We seek the biaxial strain in the (001) plane at which ZrRu (CsCl type) attains a density of 8.91 g/cm³ to within 0.04 g/cm³, determining it through PET-MAD-S 1.6 calculations in UPET 0.3.1. Because runs can be performed only at -3, -1.5, 0, +1.5 and +3 %, the discussion that follows is confined to these settings.

The search begins at 0 %, where the result is 9.13 g/cm³. The result so far was too high, and since stretching a crystal usually lowers its density, the next run used +3 %, which gave 8.69 g/cm³. A linear estimate based on the two latest runs gives roughly +1.5 %, and the calculation at the closest available setting, +1.5 %, returns 8.91 g/cm³. Since this meets the target of 8.91 g/cm³ within the tolerance, the search ended here, having required three runs in all.

For reference, the table below lists every run discussed so far, arranged in the sequence in which it was performed.

```json
[
  {"strain (%)": 0, "density (g/cm³)": 9.13},
  {"strain (%)": 3, "density (g/cm³)": 8.69},
  {"strain (%)": 1.5, "density (g/cm³)": 8.91}
]
```